Determination of the biaxial strain in the (001) plane that yields a prescribed density in HfTi3N2 (Pmn2_1)

Calculations with PBEsol in VASP are used to find the biaxial strain in the (001) plane for which HfTi3N2 (Pmn2_1) attains a density of 7.40 g/cm³, to within 0.02 g/cm³. The settings considered here are restricted to -2.4, -1.2, 0, +1.2 and +2.4 %.

A first calculation at 0 % gives 7.58 g/cm³. It is known that stretching a crystal usually lowers its density. With the current value too high, the calculation was therefore repeated at +2.4 %, which yielded 7.39 g/cm³.

With this value, the target of 7.40 g/cm³ is met within the tolerance, so the search was ended after two runs. An exact value of 7.40 g/cm³ would correspond, by interpolation between the runs, to roughly +2.27 %.